Using PBEsol in VASP, we look for the biaxial strain in the (0001) plane that brings the volume per atom of Hg4Te3Se (R3m) to 31.49 Å³, within 0.09 Å³. We're limited here, because the only settings available for a run are -4.5, -3, -1.5 and 0 %.

Beginning at −3 %, the result is 32.04 Å³. The value so far is too high, and since stretching a crystal usually gives it more volume, the next setting to try is −4.5 %, which gives 31.48 Å³. This lands close enough to 31.49 Å³, so we are done after two runs.